Target for this search: a longitudinal speed of sound of 5.885 km/s, within 0.200 km/s, among 15 crystals that contain titanium. The candidates are calculated one by one with r2SCAN in the unnamed plane-wave code. The mean nearest-neighbour distance of each candidate is known from earlier calculations and is listed below.

| candidate | structure | mean nearest-neighbour distance (Å) |
|---|---|---|
| TiNb2N3 | P-6m2 | 2.1930 |
| Ti2NbPt | Heusler | 2.7422 |
| TiNbAl2 | P4/mmm | 2.8207 |
| TiV2MoN4 | P3m1 | 2.0856 |
| Ti2TaW | Heusler | 2.7807 |
| TiVO4 | Pmn2_1 | 1.8568 |
| Sr2ZrTiO6 | Amm2 | 2.0709 |
| HfTiC2 | P4/nmm | 2.1729 |
| TiIr2W | P4/mmm | 2.7361 |
| Zr2Ti2CuAg | P4mm | 2.7990 |
| TiAlCu2 | P4mm | 2.5357 |
| BaSrHfTiO6 | Pmm2 | 2.1174 |
| Sr3ZrTiRuO9 | P3m1 | 2.1272 |
| TiWN | I4_1md | 2.0916 |
| TiAlIr2 | P4/mmm | 2.6613 |

The choice is guided by a trend seen in earlier results for crystals that contain titanium: where the mean nearest-neighbour distance is larger, the longitudinal speed of sound is mostly lower. First, TiNb2N3 was calculated, giving 8.872 km/s. Too high. Following the rule of thumb, Zr2Ti2CuAg was chosen next for its larger mean nearest-neighbour distance of 2.7990 Å, and it gave 5.034 km/s. A linear estimate from the last two results placed the target at a mean nearest-neighbour distance of about 2.6646 Å. The nearest candidate left was TiAlIr2 (2.6613 Å), which gave 5.523 km/s. Drawing a straight line through the previous two results pointed to a mean nearest-neighbour distance of about 2.5594 Å. Among those left, TiAlCu2 (2.5357 Å) was closest. Its result was 5.762 km/s. The result matches the target of 5.885 km/s, so this is the crystal that was looked for. The search took four runs.